## Tuning the mean nearest-neighbour distance of Ga2Tl2Bi3Sb (Pm) by varying the biaxial strain in the (001) plane

Goal: the biaxial strain in the (001) plane at which Ga2Tl2Bi3Sb (Pm) has a mean nearest-neighbour distance of 2.9655 Å, within 0.0004 Å. Calculations with PBEsol in VASP 6.6.1. Settings other than -3.6, -2.4, -1.2 and 0 % cannot be run.

The first setting, 0 %, gives 2.9776 Å.

Stretching a crystal usually moves its atoms apart. With the value too high, this points to −2.4 %, which gives 2.9655 Å.

The target of 2.9655 Å is met within tolerance, so the search stops here.